The search asks which of 11 crystals of space group Cm has a minimum optical phonon frequency of 128 cm⁻¹, within 3 cm⁻¹. The minimum optical phonon frequency is calculated with PET-MAD-S 1.6 in UPET, one candidate at a time.

The following table lists the candidates together with their bulk modulus, which earlier calculations had already provided.

```
candidate,bulk modulus (GPa)
Ge5Pb3,48.04
TaNb5Bi6,122.73
AlGa2In3N6,165.08
AlGa2AsP2,73.90
TaNb3Bi2As2,133.65
YSc3Al2N6,157.91
TaW2Mo2,203.31
Mg2Zn3Te4S,45.38
Al2Ga5InP8,77.83
SiGe2Sn3,51.38
Cd5HgTeSe5,45.17
```

In earlier results for crystals of space group Cm, a higher minimum optical phonon frequency mostly appears together with a higher bulk modulus, and the search used this relation to decide which candidates to calculate. Calculating Al2Ga5InP8 first yields a minimum optical phonon frequency of 57 cm⁻¹. To bring the value up, the search turns to TaW2Mo2, which has a higher bulk modulus of 203.31 GPa. Its result is 126 cm⁻¹. That result matches the target of 128 cm⁻¹, so this crystal is the one that was sought.